Choice of pressure for a target mean nearest-neighbour distance in AlBPN (P3m1)

At what pressure does AlBPN (P3m1) have a mean nearest-neighbour distance of 1.7671 Å, to within 0.0010 Å? I find out with calculations in GPAW, using PBEsol. I can only run calculations at the following settings: 0, 2, 4 and 8 GPa.

At 4 GPa the result is 1.7558 Å. The value so far is too low. Since pressure usually brings the atoms closer together, I move to 2 GPa, which gives 1.7611 Å. On a straight line through the last two runs the target lies at about −0.3 GPa, so I go to 0 GPa, the nearest setting on offer. It gives 1.7667 Å. The result falls inside the tolerance, and I stop the search at this point.